### Search over share of Hf replaced by Ti for a target lattice parameter b in ZrHf3O8 (Amm2)

The question was at which share of Hf replaced by Ti the lattice parameter b of ZrHf3O8 (Amm2) reaches 6.24 Å, within 0.04 Å. We answered it with AM05 calculations in SIESTA 5.4.2. Only the settings 0, 33.3, 66.7 and 100 % were available for the runs.

Starting at 33.3 %, we obtained 7.04 Å. Because the value was too high and one run gave no direction, we made a second run at 100 %. It came out at 6.25 Å. This was within the tolerance, so the search ended after two runs.